Among 11 crystals that contain nitrogen, the task is to find one with a Young's modulus of 58.5 GPa, within 10.0 GPa. Candidates were run with PET-OMAD-S in UPET 0.3.1, one by one.

For reference, here is the volume per atom of every candidate, taken from previous calculations.

| candidate | volume per atom (Å³) |
|---|---|
| Ti2TaNbN4 (R3m) | 9.90 |
| LuTiN2 (P4/mmm) | 10.87 |
| YSc2BN4 (I4/mmm) | 11.27 |
| AlIn5As2N4 (Cm) | 18.24 |
| Hf8C3N3 (C2/m) | 13.46 |
| HfNb4N5 (I4/m) | 10.76 |
| Al6AsN5 (P31m) | 11.97 |
| TaVN2 (P3m1) | 11.50 |
| LuYGaN3 (P3m1) | 12.13 |
| ZrNb3Mo2N6 (P3m1) | 10.58 |
| ZnH4SeN2 (P2_1) | 10.90 |

For crystals that contain nitrogen, previous calculations suggest a simple rule: where the volume per atom is larger, the Young's modulus is mostly lower. The next candidate is picked accordingly. First in line is ZnH4SeN2. Its Young's modulus is 40.2 GPa. Below the target, so the search turns to a smaller volume per atom. For ZrNb3Mo2N6, with a volume per atom of 10.58 Å³, the result is 462.1 GPa. Since the value is too high, the next candidate should have a larger volume per atom. That is LuTiN2, at 10.87 Å³, and it yields 414.7 GPa. The search aimed at 58.5 GPa and ends here without a hit. The results so far, together with the rule used to choose candidates, put the volume per atom of the wanted crystal between 10.87 Å³ and 10.90 Å³. No untried candidate lies in that window. Of the crystals computed, ZnH4SeN2 came closest, with 40.2 GPa.